At which biaxial strain in the (001) plane does Sr2ZrSnO6 (I4/m) reach a density of 5.938 g/cm³, within 0.009 g/cm³? This is answered with PET-MAD-S 1.6 calculations in UPET. Only the settings -0.75, 0, +0.75 and +1.5 % are available for calculation.

Starting at 0 %, the result is 5.875 g/cm³.

The search has so far given a value that is too low. We used the fact that stretching a crystal usually lowers its density to choose the next setting. That setting is -0.75 %. The result is 5.937 g/cm³. The deviation from 5.938 g/cm³ is within the tolerance. In total, the search took two runs.